## Screening crystals of three elements for a prescribed minimum direct gap

A crystal with a minimum direct gap of 1.3 eV within 0.2 eV is sought among 12 crystals of three elements. The calculations, performed one candidate at a time, employ GLLB-SC in GPAW. The crystal structures were relaxed beforehand with PBE. The following table gives the known mean atomic mass for all candidates.

```
candidate  structure  mean atomic mass (u)
Cd4Te3Se        P3m1                 113.9
Ba2TeO          P3m1                 104.6
CaGa2P2     P6_3/mmc                  48.3
Mg3Se2S         P3m1                  43.8
Cd4SeS3         P3m1                  78.1
NaTaO3          Pnma                  50.4
SrHfO3           R3m                  62.8
Al2GaSb3        P3m1                  81.5
GaInO3           R3c                  46.5
Cd6Se5S         P3m1                  91.8
Cd2TeSe          R3m                 107.8
KTaO3           Cmcm                  53.6
```

As earlier results for crystals of three elements show, candidates whose mean atomic mass is higher usually have a minimum direct gap that is smaller. The search is steered by this trend. The search starts with NaTaO3, which gives 5.0 eV. With the result too high, Cd6Se5S is selected for its higher mean atomic mass (91.8 u). Its calculated value is 1.4 eV. Its result meets the target of 1.3 eV, so this is the crystal that was looked for.